At which share of S replaced by P does the density of YS (rock salt) come to 4.715 g/cm³, within a tolerance of 0.020 g/cm³? This is established through calculations with PBEsol using CP2K 2026.2. Only the settings 0, 25, 50, 75 and 100 % are accessible to calculation.

The search begins at 25 %, where the result is 4.825 g/cm³. This value is too high, and a single run does not indicate in which direction to proceed. A second run is therefore made at 75 %, giving 4.604 g/cm³. A straight line through the last two runs reaches the target at about 50 %. The nearest available setting is 50 %, which gives 4.710 g/cm³. This agrees with the target within the tolerance, so no further calculation is required.